## Finding the shear strain between [001] and [110] that gives MgTe (zinc blende) the wanted band gap

Using GPAW with SCAN, I searched for the shear strain between [001] and [110] at which the band gap of MgTe (zinc blende) comes to 2.786 eV, within 0.010 eV. For this check, the available settings are 0, +2.25, +4.5 and +6.75 %, so the answer has to come from one of those.

Run 1 at +2.25 % comes out at 2.984 eV.
Above target. To see which way to go, the next run is at +4.5 %, with 2.893 eV.
Drawing a straight line through the last two results puts the target near +7.1 %. I ran the nearest setting, +6.75 %, and got 2.789 eV.
Good enough. The search ends here, after three runs in total.

All runs described above are collected in the table below, in run order.

```
strain (%)  band gap (eV)
2.25                2.984
4.5                 2.893
6.75                2.789
```